## Searching crystals with the Heusler structure for a target minimum optical phonon frequency

Among 15 crystals with the Heusler structure, we look for a minimum optical phonon frequency of 158 cm⁻¹ within 6 cm⁻¹, computing each candidate with PET-OMat-S in UPET 0.3.1.

For each candidate, the bulk modulus is known from earlier calculations. The table lists these values.

```
candidate  bulk modulus (GPa)
In2NiAg                    80
TiCr2Mo                   201
FeCo2Si                   185
LiGa2Ru                   110
Co2AgSn                   140
AlNi2W                    210
Al2CoRu                   185
VAlFe2                    216
AlGaRu2                   198
MnCo2Ge                   201
MgInAg2                    69
LiAl2Rh                   118
FeCo2Sn                   155
TiGa2Ag                    88
Al2NiAg                   128
```

Earlier results indicate that, among crystals with the Heusler structure, the minimum optical phonon frequency is mostly higher when the bulk modulus is higher. We let this guide the search.

The first candidate is FeCo2Sn, and its minimum optical phonon frequency comes out as 173 cm⁻¹.

To lower the result, we pick Co2AgSn, whose bulk modulus is lower at 140 GPa. The calculation gives 154 cm⁻¹.

This crystal is the one the search looks for, and the search ends after two runs.